The aim is to find, among 12 selenium-doped crystals, one with a change in volume per atom of −1.3 %, within 0.2 %. Candidates are calculated one after the other with MACE-MPA-0+D3(BJ) in MACE. From earlier calculations, the distance to the site's neighbours is known for each candidate. The values are:

| candidate | crystal structure | defect | mean distance to neighbours (Å) |
|---|---|---|---|
| MgWO4 | P2/c | Se-doped, cell of 24 atoms | 2.365 |
| ZnPS3 | C2/m | Se-doped, cell of 30 atoms | 2.185 |
| Al2In4Sb5P | P3m1 | Se-doped, cell of 36 atoms | 2.697 |
| Ga4Sb2AsP | Pm | Se-doped, cell of 32 atoms | 2.593 |
| Al2AsP | R3m | Se-doped, cell of 52 atoms | 2.523 |
| MgCl2 | CdI2 type | Se-doped, +1% biaxial strain in the (0001) plane, cell of 54 atoms | 2.558 |
| AlGa2AsP2 | P3m1 | Se-doped, cell of 24 atoms | 2.518 |
| Al4C3 | R-3m | Se-doped, cell of 49 atoms | 1.850 |
| BiSBr | Pnma | Se-doped, cell of 24 atoms | 2.870 |
| Al2In2AsP3 | Pm | Se-doped, cell of 32 atoms | 2.627 |
| Ga4SbAsP2 | P3m1 | Se-doped, cell of 32 atoms | 2.560 |
| HfSnS4 | P3m1 | Se-doped, cell of 24 atoms | 2.676 |

Previous results on selenium-doped crystals indicate that the change in volume per atom is mostly smaller when the distance to the site's neighbours is larger. This trend directs the search.

The calculation for Se-doped AlGa2AsP2 comes first and yields −0.1 %. Above target, so the next candidate is Se-doped Al2In2AsP3, with a larger distance to the site's neighbours of 2.627 Å. It gives −0.2 %. The result exceeds the target. Next comes Se-doped Al2In4Sb5P, whose distance to the site's neighbours is larger at 2.697 Å. Result: −0.9 %. This is too high, so the next candidate has a larger distance to the site's neighbours: Se-doped BiSBr, with 2.870 Å. It gives −1.4 %. This crystal is the one sought, and the search stops after four runs.